Which of these 16 crystals that contain nitrogen has a formation energy of -1.5870 eV/atom, within 0.0700 eV/atom? I calculated the formation energy with LDA in VASP, one candidate at a time.

The table below gives the volume per atom of each candidate, taken from earlier calculations.

| candidate | structure | volume per atom (Å³) |
|---|---|---|
| AlGa2AsN4 | P-4m2 | 11.816 |
| Ga4InN5 | R3m | 11.860 |
| AlGaSb4P3N3 | P3m1 | 20.712 |
| Ta2N | P-31m | 12.929 |
| Ta6CN2 | P-31m | 13.091 |
| Al3In3Sb5N | P3m1 | 28.006 |
| Nb2W3C2N3 | Pm | 10.266 |
| GaAlN2 | R3m | 10.694 |
| HfMnN2 | P3m1 | 10.456 |
| GaIn3N4 | Cm | 14.041 |
| ScIn3N4 | Cm | 14.783 |
| Cs2Zn3N2O | P6/mmm | 26.907 |
| Sc2VN3 | P-3m1 | 9.844 |
| NbAlN2 | R-3m | 9.238 |
| Ta2NbN3 | Ima2 | 11.087 |
| B3AsPN | P3m1 | 10.208 |

I chose the next candidate using a trend from earlier results for crystals that contain nitrogen: where the volume per atom is larger, the formation energy is mostly higher as well.

1. The first candidate is Sc2VN3, and its formation energy comes out as -2.0312 eV/atom.
2. Too low. I moved to GaIn3N4, whose volume per atom is larger at 14.041 Å³, and got -0.3071 eV/atom.
3. Linear estimate: volume per atom of about 10.925 Å³. Nearest candidate left: Ta2NbN3 (11.087 Å³), result -1.5684 eV/atom.

That is close enough to -1.5870 eV/atom, so the search ends with this crystal.